### Finding a target longitudinal speed of sound within crystals of space group P4/mmm that contain ruthenium

Here I try to find, out of 9 crystals of space group P4/mmm that contain ruthenium, one whose longitudinal speed of sound is 6.886 km/s within 0.050 km/s. Each candidate is calculated separately with HSE06 in the unnamed plane-wave code.

The volume per atom of each candidate is known from earlier calculations and is listed below.

```json
[
  {"candidate": "In2Ru", "volume per atom (Å³)": 20.90},
  {"candidate": "NbRuMo2", "volume per atom (Å³)": 15.41},
  {"candidate": "Ta2AlRu3", "volume per atom (Å³)": 14.77},
  {"candidate": "AlRu3W2", "volume per atom (Å³)": 14.08},
  {"candidate": "Ga2Ru", "volume per atom (Å³)": 16.67},
  {"candidate": "AlRu3Mo2", "volume per atom (Å³)": 13.93},
  {"candidate": "Al3Ni2Ru", "volume per atom (Å³)": 12.29},
  {"candidate": "Al3Rh2Ru", "volume per atom (Å³)": 13.08},
  {"candidate": "Al4Ni3Ru", "volume per atom (Å³)": 12.12}
]
```

For crystals of space group P4/mmm that contain ruthenium, a larger volume per atom has mostly gone with a lower longitudinal speed of sound in earlier results, and this guided my choice. The first candidate is Al3Ni2Ru, with a longitudinal speed of sound of 7.022 km/s. The result is too high. I move to a larger volume per atom and try Al3Rh2Ru (13.08 Å³), which gives 6.903 km/s. It matches the target of 6.886 km/s, so the search ends with this crystal.